This section asks which strain along [0001] under uniaxial stress gives Y3InN4 (R-3m) a volume per atom of 13.48 Å³, within 0.01 Å³, and answers it with LDA calculations in SIESTA. Calculations can be done at -2.4, -1.6, -0.8 and 0 % and at no other setting.

At 0 %, the first run gives 13.61 Å³. It is known that stretching a crystal usually gives it more volume. With the current value too high, the search continues at -1.6 %, which yields 13.48 Å³. With this value the target of 13.48 Å³ is met, and no further run is needed.